# Search over pressure for a target lattice parameter a of Zn4TeSe2S (Pmm2)

At which pressure does the lattice parameter a of Zn4TeSe2S (Pmm2) reach 4.040 Å, within 0.002 Å? Stillinger-Weber calculations in LAMMPS are used to find out. The accessible settings are limited to 0, 1, 2 and 4 GPa.

The first run, at 0 GPa, gives 4.054 Å. The current value is too high. It is known that pressure usually shortens the lattice parameters. Accordingly, 1 GPa comes next and yields 4.040 Å. With the result this close to 4.040 Å, within the tolerance, no further runs are needed. The search took two runs.